The aim is to find, among 14 crystals of four elements, one with a band gap of 2.511 eV, give or take 0.100 eV. Candidates are calculated one by one with PBEsol in VASP. Each candidate's mean nearest-neighbour distance is available from earlier work, summarised here:

| candidate | mean nearest-neighbour distance (Å) |
|---|---|
| HfSiSnO6 (P1) | 1.7607 |
| Li2TiMoO6 (R3) | 1.8624 |
| Mg3ZnCdTe5 (Pm) | 2.7343 |
| ZnAlGaO4 (R3m) | 1.9256 |
| Ca2RuPbO6 (P4/mmm) | 2.1311 |
| Co2Ni2AsP3 (Pmm2) | 2.2807 |
| KZr2BiO6 (Amm2) | 2.1368 |
| Ba2MnZnO4 (P4/mmm) | 2.1064 |
| YScAl2N4 (P1) | 2.0664 |
| SrPb2P2O8 (R-3m) | 1.7537 |
| TaVBi2O8 (I-4m2) | 1.8847 |
| CaCu2PbSe4 (I-4) | 2.4901 |
| LiMn3Zn2O8 (R3m) | 1.9207 |
| RbSn2Sb3O12 (R-3) | 1.9654 |

Previous results for crystals of four elements point to a simple pattern. Where the mean nearest-neighbour distance is larger, the band gap is mostly smaller, and the search follows that.

Candidate one is Mg3ZnCdTe5, and it gives 1.412 eV. Since the value falls short, we turn to CaCu2PbSe4, with a smaller mean nearest-neighbour distance of 2.4901 Å. The result is 0.000 eV. Contrary to the rule of thumb, CaCu2PbSe4 moved the result away from the target. Other factors besides mean nearest-neighbour distance are at work, so the search continues. Since the value falls short, we turn to YScAl2N4, with a smaller mean nearest-neighbour distance of 2.0664 Å. The result is 0.931 eV. The result is below the target. Moving to a smaller mean nearest-neighbour distance, we try HfSiSnO6 (1.7607 Å), which gives 3.195 eV. Using a linear estimate, a mean nearest-neighbour distance of about 1.8531 Å should hit the target. The best match left is Li2TiMoO6, with 1.8624 Å, and its result is 2.574 eV. This crystal meets the target, so the search is done.